Identifying a crystal with a specified density of states near the Fermi level among crystals that contain yttrium

Among 10 crystals that contain yttrium, a crystal is sought whose density of states near the Fermi level lies within 0.1 states/eV per atom of 0.5 states/eV per atom. The density of states near the Fermi level is obtained candidate by candidate from r2SCAN calculations in the unnamed plane-wave code. Earlier calculations give the following values of the volume per atom for the candidates.

```
candidate  structure  volume per atom (Å³)
Y3Mg2In        P-3m1                27.041
YTe          WC type                29.633
Y6Al2C         Fm-3m                25.392
Y3Mg2Al        P-3m1                26.000
LuYIn2       Heusler                25.590
Y2BiO2        I4/mmm                20.190
YZrN2           R-3m                13.148
YB2           I4/mmm                15.828
YNbBe2Si2      P-3m1                14.935
LiYTa       P6_3/mmc                21.184
```

For crystals that contain yttrium, a larger volume per atom has mostly been accompanied by a higher density of states near the Fermi level in earlier results. This relation is used to direct the search. The first candidate is LiYTa, whose density of states near the Fermi level comes out as 1.1 states/eV per atom. The last result is too high, so a crystal with a smaller volume per atom was taken next: YZrN2, with a volume per atom of 13.148 Å³. It gave 0.2 states/eV per atom. A straight line through the last two results places the target at a volume per atom of about 15.827 Å³. Of the remaining candidates, YB2 comes nearest, at 15.828 Å³, and it gave 0.5 states/eV per atom. This crystal is therefore the one sought, and the search is concluded after three runs.